Using PBE in the unnamed plane-wave code, calculate the elastic constant C33 of 9 crystals of space group P4/mmm that contain copper one by one until one comes to 135.08 GPa within 7.00 GPa. From previous calculations, the formation energy of each candidate is as follows.

\begin{tabular}{lr}
\hline
candidate & formation energy (eV/atom) \\
\hline
NaSc2CuTe4 & -0.77 \\
TiAlCu2 & -0.19 \\
Al2CoCu & -0.41 \\
LaZr2CuO6 & -2.73 \\
LiZnCu2 & -0.11 \\
LaTi2CuO6 & -2.63 \\
BaLaCu2O6 & -1.65 \\
LaHf2CuO6 & -2.78 \\
ZnGaCu2 & -0.06 \\
\hline
\end{tabular}

Within crystals of space group P4/mmm that contain copper, earlier results suggest that a higher formation energy mostly means a lower elastic constant C33. Candidates picked with that in mind. For ZnGaCu2, taken first, the calculated elastic constant C33 is 112.27 GPa. Too low, so next a crystal with a lower formation energy: TiAlCu2 (formation energy -0.19 eV/atom), which gives 138.45 GPa. Match found: this is the crystal that was looked for. Search closed.